Finding the share of Te replaced by Se that gives IrTe2 (C2/m) the wanted lattice parameter a

This part looks for the share of Te replaced by Se that gives IrTe2 (C2/m) a lattice parameter a of 19.54 Å, within 0.08 Å. All runs use PBE in CP2K 2026.2. The workflow supports runs at 0, 16.7, 50, 83.3 and 100 % and at no other settings.

The starting point is 100 %, with a result of 18.76 Å. A first run at the outermost setting gave a value that was too low. The only way to go from there is toward the other end, so we tried 50 % next and got 19.56 Å. That falls within the tolerance, which finishes the search after two runs.